**The density of Ir3Ge7 (Im-3m) as a function of strain along [001] under uniaxial stress**

At which strain along [001] under uniaxial stress does the density of Ir3Ge7 (Im-3m) come to 11.073 g/cm³, within 0.005 g/cm³? I answered this with PBEsol calculations in VASP 6.6.1. Runs can be done at -1, -0.5, 0, +0.5 and +1 % and at no other setting.

At 0 %, the first run gave 11.024 g/cm³. At this point the result was too low. It is known that stretching a crystal usually lowers its density, and that told me which side to search on. The next setting was −0.5 %, with a result of 11.049 g/cm³. A straight line through the last two runs reaches the target at about −0.98 %. The nearest setting available is −1 %, and it gave 11.074 g/cm³. Since this lies within the tolerance, no further runs were needed. The search took three runs in total.